Determination of the pressure that gave RbLaO2 (R-3m) the wanted volume per atom

For RbLaO2 (R-3m), the pressure was sought at which the volume per atom equalled 19.3 Å³ to within 0.1 Å³. All runs used PBEsol in VASP. The available runs covered 0, 2.5, 5 and 7.5 GPa, and nothing in between or beyond.

At 7.5 GPa, the initial run yielded 17.7 Å³. Because pressure lowers the volume per atom, and because the value so far was too low, the search continued with 2.5 GPa. This run gave 18.7 Å³. The last two runs, joined by a straight line, indicated about -0.5 GPa. At 0 GPa, the closest available, the result was 19.3 Å³. This was within the tolerance, and the search ended after three runs.